Here we have 9 films with (010) faces that contain selenium. We want one whose electron affinity is 4.16 eV, give or take 0.03 eV. The runs use PBEsol in GPAW 26.7.0, one candidate at a time.

For each candidate, earlier calculations provide the band gap. The following table collects them.

| candidate | crystal structure | film | band gap (eV) |
|---|---|---|---|
| OsSbSe(010) | P2_1/c | 12.6 Å | 0.2 |
| Ge4SnTe3Se2(010) | Cm | 8.2 Å | 0.5 |
| GaAgTeSe(010) | Cc | 4.3 Å | 2.0 |
| Zn3SeS2(010) | Imm2 | 5.8 Å | 1.9 |
| GaAgSeS(010) | Cc | 12.3 Å | 1.3 |
| HgPb3Te3Se(010) | Amm2 | 6.1 Å | 0.6 |
| ZnCd3Se3S(010) | Cm | 6.2 Å | 1.9 |
| Mg2Cd3Te3Se2(010) | Cm | 8.9 Å | 1.8 |
| Sn2Sb2Te4Se(010) | Cm | 12.2 Å | 0.3 |

Earlier results hold a useful hint for films with (010) faces that contain selenium. Those with a larger band gap tend to have a smaller electron affinity. So the band gap guides the search.

The search begins with HgPb3Te3Se(010), which gives 3.98 eV. The value is below the target. Next comes OsSbSe(010), whose band gap is smaller at 0.2 eV. The result is 4.58 eV. The straight line through the last two results reaches the target at a band gap of about 0.5 eV, and Ge4SnTe3Se2(010) (0.5 eV) is closest among those left. It gives 4.14 eV. This is the crystal we want. It took three runs to find it.